**Determination of the biaxial strain in the (010) plane that yields a prescribed volume per atom in AgHgPd2 (C2/m)**

The aim is a volume per atom of 17.14 Å³ for AgHgPd2 (C2/m), with a tolerance of 0.02 Å³. The required biaxial strain in the (010) plane is located by a series of PBE calculations in the unnamed plane-wave code. The settings considered here are restricted to -2, -1, 0, +1 and +2 %.

At 0 %, a value of 17.26 Å³ is obtained. It is known that stretching a crystal usually gives it more volume. With the current value too high, the calculation was therefore repeated at -2 %, which yielded 17.10 Å³. The target lies between the results at -2 % and 0 %, so -1 % is tried next, giving 17.15 Å³. The target is thus reached within the tolerance, and the search was completed after three runs. By interpolation between the runs, the target of exactly 17.14 Å³ is placed at about -1.20 %.

For reference, the runs discussed above are collected in the table below in the sequence in which they were carried out.

\begin{tabular}{lr}
\hline
strain (\%) & volume per atom (Å³) \\
\hline
0 & 17.26 \\
-2 & 17.10 \\
-1 & 17.15 \\
\hline
\end{tabular}